Among 11 films that contain strontium, which one has an ionisation energy of 7.5 eV, within 0.2 eV? PBEsol calculations in VASP are run for one candidate at a time. Known band gap, taken from earlier calculations, per candidate:

| candidate | crystal structure | film | band gap (eV) |
|---|---|---|---|
| Sr5TeSe4(100) | I4/m | 5.0 Å | 2.44 |
| Sr3GaN3(0001) | P6_3/m | 8.1 Å | 0.69 |
| SrIn2P2(11-20) | P6_3/mmc | 8.2 Å | 0.36 |
| SrF2(001) | Pnma | 7.4 Å | 6.39 |
| SrCa3O4(11-20) | R-3m | 6.9 Å | 2.27 |
| SrBiSbO6(11-20) | P312 | 8.2 Å | 0.99 |
| SrPbF4(11-20) | R-3m | 6.2 Å | 4.39 |
| SrCaO2(11-20) | P-6m2 | 6.8 Å | 1.08 |
| SrWO4(001) | I4_1/a | 11.8 Å | 4.36 |
| SrSnS3(010) | Pnma | 5.8 Å | 1.61 |
| Sr2MgH6(10-10) | – | 9 Å, H at the surface | 1.54 |

Trend for films that contain strontium: larger band gap, mostly higher ionisation energy. Used to guide the search.

SrWO4(001) is calculated first. It gives 7.2 eV. Too low, so the search moves to a larger band gap. SrPbF4(11-20) has 4.39 eV and gives 5.8 eV. For SrPbF4(11-20), the value moved the wrong way. The band gap is not the only factor. The search goes on. Being below the target, this points to a larger band gap, so we try SrF2(001) at 6.39 eV. It yields 7.5 eV. This is the crystal searched for. The search ends.